# Crystals that contain zinc: a search by Debye temperature

Among 9 crystals that contain zinc, which one has a Debye temperature of 395 K, within 20 K? Calculations with PET-MAD-S 1.6+D3(BJ) in UPET check one candidate at a time.

Earlier calculations give the volume per atom of each candidate. The table lists them.

| candidate | structure | volume per atom (Å³) |
|---|---|---|
| Zn3HgTe2Se2 | Pmm2 | 26.683 |
| ZnGeN2 | R-3m | 9.374 |
| ZnS | P6_222 | 17.438 |
| ZnTe | wurtzite | 27.968 |
| ZnSe | R3m | 22.379 |
| ZnMoN2 | P6_3/mmc | 9.617 |
| ZnCdGeS4 | Imma | 19.873 |
| Zn2GeSe2S2 | P-42m | 22.364 |
| Zn2SeS | P-4m2 | 20.779 |

The rule for crystals that contain zinc is simple. A larger volume per atom mostly comes with a lower Debye temperature. So volume per atom guides the search. We begin with ZnTe and get 225 K. That is too low. So a crystal with a smaller volume per atom is next: Zn2SeS, with 20.779 Å³. It gives 312 K. The result is below the target. We pick a crystal with a smaller volume per atom. This is ZnS, at 17.438 Å³. It gives 392 K. So this is the crystal we wanted. It meets 395 K.